We look for the pressure that brings the mean nearest-neighbour distance of Au (fcc) to 2.839 Å (tolerance 0.002 Å), calculating with LDA in Quantum ESPRESSO 7.5. Settings available for runs: 0, 2.5, 5 and 7.5 GPa. Intermediate values are not covered.

The search begins at 0 GPa, with a result of 2.861 Å. The value so far is too high. Since pressure usually brings the atoms closer together, the next setting is 2.5 GPa, which gives 2.849 Å.

From a linear estimate the target lies at about 4.6 GPa. Running at the nearest setting, 5 GPa, yields 2.838 Å. That meets the target of 2.839 Å: at 5 GPa, the result is 2.838 Å, after three runs.

Below is the full list of runs described above, in chronological order.

```
pressure (GPa)	mean nearest-neighbour distance (Å)
0	2.861
2.5	2.849
5	2.838
```